The volume per atom of NaH (rock salt) depends on the pressure. Target: 11.9 Å³, tolerance 0.2 Å³. Each run is a PBE calculation in Quantum ESPRESSO. The calculations cover 0, 3, 6 and 12 GPa. No other settings are available.

First run, at 12 GPa: 10.5 Å³.

The last result was too low. The next step follows because pressure lowers the volume per atom. It is 6 GPa, which gives 11.8 Å³. The result is close enough to 11.9 Å³. The search ends here, after two runs.